## Selecting among films with (100) faces by electron affinity

The question to be answered is which of 14 films with (100) faces has an electron affinity of 4.148 eV, within 0.100 eV. The electron affinity is calculated for one candidate at a time with HSE06@PBE in GPAW 26.7.0. All structures used here had been relaxed beforehand, with PBE.

Earlier calculations give the band gap of the candidates, which is tabulated below.

| candidate | crystal structure | film | band gap (eV) |
|---|---|---|---|
| Ga4InP5(100) | Imm2 | 5.9 Å | 1.19 |
| HfSiO4(100) | I-4m2 | 5.6 Å | 4.96 |
| Mg3ZnO4(100) | – | 8 Å, Mg at the surface | 4.00 |
| LiSiNO(100) | Pca2_1 | 10.5 Å | 5.02 |
| Y2Si3N4O3(100) | P-42_1m | 11.5 Å | 2.87 |
| Zn3SO2(100) | Imm2 | 6.9 Å | 3.25 |
| LiP5(100) | Pna2_1 | 15.7 Å | 1.44 |
| Sr2ZnCdP2F2(100) | – | 8 Å, Cd at the surface | 1.09 |
| GaIn2P3(100) | I-4m2 | 8.2 Å | 1.90 |
| YTaO4(100) | I-4m2 | 8.0 Å | 5.41 |
| Si2Ge(100) | C2/m | 5.9 Å, H-capped | 2.17 |
| Al2GaAs3(100) | I-4m2 | 8.1 Å | 1.81 |
| GaAlP2(100) | P-4m2 | 13.6 Å | 1.77 |
| GeSnO4(100) | Pmn2_1 | 7.7 Å | 1.92 |

For films with (100) faces, earlier results indicate that the electron affinity is mostly smaller where the band gap is larger. This trend is used in choosing the next candidate. A first calculation is made for Mg3ZnO4(100), giving 2.237 eV. The value lies below the target. A candidate with a smaller band gap is therefore needed, and GaAlP2(100), with 1.77 eV, is calculated, giving 4.192 eV. The search is concluded here, as this crystal gives the required value.